# Which pressure gives the wanted density for GaInSe2 (R3m)

I looked for the pressure at which GaInSe2 (R3m) has a density of 5.602 g/cm³, within 0.040 g/cm³. The runs used r2SCAN+D3(BJ) in VASP 6.6.1. The calculations can only be done at 0, 2, 4 and 6 GPa, so those are the values to pick from.

I began with a run at 0 GPa. It came out at 5.292 g/cm³.

The value is too low. From physics, pressure raises the density. So the next run uses 2 GPa. The result is 5.615 g/cm³.

This lies within the tolerance of the target. The search took two runs.

Between the runs, an interpolation puts exactly 5.602 g/cm³ near 1.92 GPa.